The aim is to find, among 12 crystals that contain caesium, one with a mean nearest-neighbour distance of 3.0995 Å (tolerance 0.0500 Å). Candidates are calculated one by one using PBEsol in the unnamed code.

The mean atomic mass of each candidate is already known and is listed below.

| candidate | structure | mean atomic mass (u) |
|---|---|---|
| Cs2PtH3F3 | Fmm2 | 57.88 |
| Cs2AgSbCl6 | Fm-3m | 70.81 |
| CsMgBr3 | P6_3/mmc | 79.39 |
| CsSrI3 | cubic perovskite | 120.25 |
| Cs2Ba2Br3Cl3 | Pmm2 | 88.65 |
| CsCl | CsCl type | 84.18 |
| Cs2PtClF5 | I4mm | 65.70 |
| CsTi2PC | P4mm | 54.33 |
| Cs2Cd2Br3Cl3 | Pmm2 | 83.67 |
| CsAu2 | P6/mmm | 175.62 |
| CsMgF3 | cubic perovskite | 42.84 |
| Cs2ScAgCl6 | Fm-3m | 63.13 |

Earlier work on crystals that contain caesium suggests that their mean atomic masses and mean nearest-neighbour distances mostly rise together, a higher mean atomic mass going with a larger mean nearest-neighbour distance. That guided the selection here. Starting with CsMgBr3, the calculated mean nearest-neighbour distance is 2.8847 Å. To bring the value up, a candidate with a higher mean atomic mass is needed. Cs2Ba2Br3Cl3, whose mean atomic mass is 88.65 u, gives 3.1301 Å. The search ends with this crystal, whose result is within the tolerance.